**Matching a target minimum direct gap within crystals that contain nitrogen**

I search 9 crystals that contain nitrogen for a minimum direct gap of 1.777 eV, within 0.100 eV, calculating each candidate in turn with r2SCAN in VASP. For the structures, I used the result of a relaxation with PBEsol done before these runs. The mean atomic mass of all candidates is known beforehand. It is given in the following table.

```
candidate,structure,mean atomic mass (u)
Al2GaN3,P3m1,27.6
Ga5InN6,P2/m,45.6
YSc4GaN6,P4mm,35.2
MgMoN2,P6_3/mmc,37.1
NbN,I4_1md,53.5
Si3Pb3N8,P-6,58.4
MgIn2GeN4,I-4,47.8
InAlN2,Pmc2_1,42.5
Ge2SiN4,Cc,32.8
```

In earlier results for crystals that contain nitrogen, the minimum direct gap mostly went down when the mean atomic mass went up. This guides the search.

The search begins with MgIn2GeN4. Its minimum direct gap is 1.298 eV.

That is too low, so I take a crystal with a lower mean atomic mass next: InAlN2, whose mean atomic mass is 42.5 u. It gives 1.820 eV.

With this crystal the search is complete after two runs.